For Ga3AsPN (Cm), we seek the biaxial strain in the (001) plane at which the density comes to 5.155 g/cm³ within 0.010 g/cm³, using PBEsol calculations in VASP 6.6.1. Calculations are available only at -2, -1, 0, +1 and +2 %, so the answer must be chosen from these settings.

The search begins at 0 % with a value of 5.210 g/cm³. It is known that stretching a crystal usually lowers its density. The present value is too high, so the search moves to +2 % and obtains 5.090 g/cm³.

A straight line through the two latest results gives about +0.9 % for the target. The nearest available setting, +1 %, yields 5.149 g/cm³. This meets the target of 5.155 g/cm³ within the tolerance, and no further runs are needed.